### Finding a crystal with a given mean nearest-neighbour distance among crystals of space group P3m1 that contain oxygen

The question is which of 12 crystals of space group P3m1 that contain oxygen has a mean nearest-neighbour distance of 2.00 Å within 0.02 Å. To answer it, we calculate the mean nearest-neighbour distance with PBEsol in SIESTA 5.4.2, taking the candidates one by one.

We already know the mean atomic mass of all the candidates, and it is given in the following table.

| candidate | mean atomic mass (u) |
|---|---|
| MgZnCd2O4 | 47.31 |
| CdGeCO | 53.26 |
| MgZn2O3 | 33.84 |
| MgCd3O4 | 53.19 |
| HfSi2GeO8 | 36.27 |
| MgZn5O6 | 37.27 |
| Mg2ZnCdO4 | 36.30 |
| NaCu4SO3 | 39.69 |
| HfSi3O8 | 32.56 |
| Si3GeO8 | 23.74 |
| ScAgSO | 50.22 |
| AgSbSO | 69.42 |

Within crystals of space group P3m1 that contain oxygen, earlier results show that a larger mean nearest-neighbour distance is mostly found together with a higher mean atomic mass, and we let this guide the choice. The search opens with MgZn2O3, whose calculated mean nearest-neighbour distance is 1.97 Å. Since the value is too low, the search turns to a higher mean atomic mass, choosing HfSi2GeO8 (36.27 u). It gives 1.69 Å. The result for HfSi2GeO8 moved away from the target, against the rule of thumb, so the mean atomic mass is evidently not all that counts. We nevertheless continue the search. To raise the result, a candidate with a higher mean atomic mass is selected: CdGeCO (53.26 u), giving 2.04 Å. A straight line through the last two results puts the target at a mean atomic mass of about 51.32 u. Of the crystals left, ScAgSO comes nearest, with 50.22 u, and it gives 2.21 Å. Contrary to the rule of thumb, ScAgSO took us further from the target, which shows that the mean atomic mass does not decide everything. The search goes on. As the last result is too high, we pick NaCu4SO3, whose mean atomic mass of 39.69 u is lower, and find 2.01 Å. The result lies close enough to the target of 2.00 Å, and this crystal is therefore the one sought.